This search looks for the biaxial strain in the (001) plane at which RhIr (P4/mmm) reaches a mean nearest-neighbour distance of 2.6764 Å, within 0.0030 Å. I ran the calculations with PBE in VASP. My runs are restricted to a fixed set of settings, namely -2.25, -1.5, -0.75 and 0 %.

I began with a run at 0 %, which gave 2.7188 Å. So far the result is too high. It is known that stretching a crystal usually moves its atoms apart. On that basis I continued with -0.75 %, which gave 2.6985 Å. A straight line through the last two runs reaches the target at about -1.57 %. The nearest available setting is -1.5 %, which gave 2.6781 Å. The result lies within the tolerance of the target, so no further runs are needed.